# What biaxial strain in the (0001) plane gives Sc3GaIn3N7 (R3m) the wanted mean nearest-neighbour distance

Aim of these runs: find the biaxial strain in the (0001) plane at which the mean nearest-neighbour distance of Sc3GaIn3N7 (R3m) comes to 2.2498 Å within 0.0010 Å. Method: PBEsol, program: VASP 6.6.1. The settings available to me are 0, +0.75, +1.5 and +2.25 %, and no others.

The first setting I try is +1.5 %. Result: 2.2592 Å.

The value so far is too high. Since stretching a crystal usually moves its atoms apart, I moved to +0.75 %, which gives 2.2504 Å.

This is close enough to 2.2498 Å, and the search ends.